Mo2Sn2Se7S (P3m1): determination of the biaxial strain in the (11-20) plane required for a specified strain normal to the plane

This memo sets out a search for the biaxial strain in the (11-20) plane giving Mo2Sn2Se7S (P3m1) a strain normal to the plane of -0.3 % within 0.1 %, using rev-vdW-DF2 calculations in VASP 6.6.1. Runs are limited to -1.6, -0.8, +0.8 and +1.6 %, and no intermediate settings are available.

A first calculation at -0.8 % yields 0.4 %. Because a crystal that is stretched in a plane usually gets thinner across it, a value that is too high points towards +0.8 %. That setting is run next and yields -0.3 %. The value falls within tolerance, which concludes the search after two runs.